This section searches 12 indium-doped crystals for one with a substitution energy of 2.468 eV within 0.100 eV. Each candidate's substitution energy is calculated in turn with SevenNet-0, using SevenNet.

The candidates and their distance to the site's neighbours, as obtained in earlier calculations, are tabulated below.

```
candidate,crystal structure,defect,mean distance to neighbours (Å)
GeO2,P4_2/mnm,"In-doped, cell of 24 atoms",2.117
MgCdS2,R-3m,"In-doped, cell of 28 atoms",2.732
WN,P6_3/mmc,"In-doped, cell of 32 atoms",2.326
CoNiRuGe6,P3m1,"In-doped, cell of 36 atoms",2.879
HgCdTe2,R3m,"In-doped, cell of 28 atoms",2.884
Al2SiO5,Pnma,"In-doped, cell of 32 atoms",2.003
RhSn2,I4/mcm,"In-doped, cell of 24 atoms",3.258
Si3Ge2,R-3m,"In-doped, cell of 30 atoms",2.585
Si3Ge3N8,P-6,"In-doped, cell of 28 atoms",2.071
ZnCdTeSe,R3m,"In-doped, cell of 28 atoms",2.739
Ti2GaCuO6,R3,"In-doped, cell of 40 atoms",2.171
ZnSiN2,Pna2_1,"In-doped, cell of 32 atoms",2.170
```

For indium-doped crystals, previous results indicate that the substitution energy is mostly lower where the distance to the site's neighbours is larger, and the search makes use of this.

The search starts with In-doped ZnCdTeSe, which gives 0.127 eV.

Since the result is below the target, In-doped GeO2 is chosen next for its smaller distance to the site's neighbours of 2.117 Å. Its result is 2.525 eV.

This is the crystal that was sought, and the search ends here.